Strain along [001] under uniaxial stress as a handle on the volume per atom of KAuO2 (Cmcm)

Here's a search for the strain along [001] under uniaxial stress at which KAuO2 (Cmcm) has a volume per atom of 20.90 Å³ (tolerance 0.01 Å³). All runs are MACE-MPA-0, done in MACE. We can only run at -2, -1, 0, +1 and +2 %, which means the closest match among those is the best we can report.

I started at 0 % and got 20.99 Å³. As the value is too high and stretching a crystal usually gives it more volume, the search shifts to -1 %. That run gave 20.95 Å³. A straight line through the last two runs hits the target at about -2.3 %. The nearest setting available is -2 %, which gives 20.90 Å³. Good enough, as it's inside the tolerance, and the search ends there.